## Finding the biaxial strain in the (001) plane that gives SiGeO4 (I-4) a target density

The goal is a density of 3.136 g/cm³, within 0.007 g/cm³, for SiGeO4 (I-4), and the setting we vary is the biaxial strain in the (001) plane. All runs use WC in SIESTA 5.4.2. Because runs can only be done at -3, -2, -1 and 0 %, the question has to be settled at one of these settings.

The first run, at 0 %, gives 3.123 g/cm³.

Our current value is too low. Physics points the way here: stretching a crystal usually lowers its density. Following that, we moved to -1 % and obtained 3.159 g/cm³.

We have to stop here without a match. The settings -1 % and 0 % sit next to each other, and their results bracket the target of 3.136 g/cm³, but both miss it by more than the tolerance allows. The better one is 0 %, at 3.123 g/cm³, and a straight line between them crosses the target near -0.4 %.